### Search over biaxial strain in the (001) plane for a target strain normal to the plane in MgInNi2 (Heusler)

Using optB88-vdW in SIESTA, the biaxial strain in the (001) plane is varied until the strain normal to the plane of MgInNi2 (Heusler) lies within 0.2 % of 1.0 %. The available settings were limited to -1.5, -0.75, +0.75 and +1.5 %.

With the setting at +1.5 %, the first result is −2.2 %. So far the result is too low, and because a crystal that is stretched in a plane usually gets thinner across it, the search moves to −0.75 %. There the calculation gives 1.1 %. With this value inside the tolerance, the search stops after two runs. Interpolation between the runs puts the setting for exactly 1.0 % at about −0.682 %.